## Matching a required maximum zone-centre phonon frequency without LO shift within a set of crystals that contain arsenic

Among 10 crystals that contain arsenic, a crystal with a maximum zone-centre phonon frequency without LO shift of 282 cm⁻¹ (tolerance 20 cm⁻¹) was sought. Each candidate was calculated in turn with PET-OMAD-S in UPET. For all candidates, the mean atomic mass was available beforehand, as listed below.

```json
[
  {"candidate": "Ga4InAs2N3", "structure": "R3m", "mean atomic mass (u)": 59},
  {"candidate": "In2BAsP2", "structure": "Imm2", "mean atomic mass (u)": 63},
  {"candidate": "Ga2In3As3P2", "structure": "R3m", "mean atomic mass (u)": 77},
  {"candidate": "AlAg2Ru2As", "structure": "P4mm", "mean atomic mass (u)": 87},
  {"candidate": "Al4SbAs3", "structure": "P3m1", "mean atomic mass (u)": 57},
  {"candidate": "In6SbAs2P3", "structure": "P-4m2", "mean atomic mass (u)": 88},
  {"candidate": "FeSbAs", "structure": "Pmn2_1", "mean atomic mass (u)": 84},
  {"candidate": "ZnSnAsP", "structure": "Cc", "mean atomic mass (u)": 72},
  {"candidate": "Pd2BiAs", "structure": "P-6m2", "mean atomic mass (u)": 124},
  {"candidate": "Al5InAs3N3", "structure": "P3m1", "mean atomic mass (u)": 43}
]
```

Earlier results for crystals that contain arsenic showed that those with a higher mean atomic mass mostly had a lower maximum zone-centre phonon frequency without LO shift. This trend was used to choose the next candidate.

1. The initial candidate, Ga4InAs2N3, yielded a maximum zone-centre phonon frequency without LO shift of 621 cm⁻¹.
2. To bring the value down, a higher mean atomic mass was needed. In6SbAs2P3, at 88 u, was calculated and returned 309 cm⁻¹.
3. The value was above the target. Pd2BiAs followed, with a higher mean atomic mass of 124 u, and yielded 191 cm⁻¹.

The search was closed after three runs with no crystal found. The guiding rule and the results placed the required mean atomic mass between 88 u and 124 u. No remaining candidate had a mean atomic mass in that interval. The nearest value recorded was 309 cm⁻¹, for In6SbAs2P3.